We search among 9 films that contain copper for one with a surface energy of 1.230 J/m² within 0.030 J/m², computing one candidate at a time with EAM in LAMMPS 22 Jul 2025.

For each candidate, the mean nearest-neighbour distance is known from earlier calculations. The table lists these values.

```
candidate        crystal structure   film  mean nearest-neighbour distance (Å)
Al2Cu3(001)                   C2/m  4.2 Å                                2.481
CoCu3(110)                    Pmmm  6.1 Å                                2.504
TaCo2Cu(11-20)                P3m1  5.3 Å                                2.464
AlCu(100)                     C2/m  6.0 Å                                2.523
Al2Cu(10-10)             CdI2 type  9.8 Å                                2.534
Co2Ni2Cu(10-11)               R-3m  6.4 Å                                2.443
Cu2Ag(10-10)                 P-3m1  4.7 Å                                2.527
NiCu2Pt(010)                    Cm  6.6 Å                                2.508
AlNiCu(11-20)                 P3m1  6.7 Å                                2.521
```

Among films that contain copper, a larger mean nearest-neighbour distance has mostly gone together with a lower surface energy in earlier results, and the search makes use of this. We begin with CoCu3(110) and find 1.597 J/m². Since the result is too high, we go to a larger mean nearest-neighbour distance: Al2Cu(10-10), at 2.534 Å, gives 1.239 J/m². The result lies within the tolerance. We take this crystal as the answer and end the search.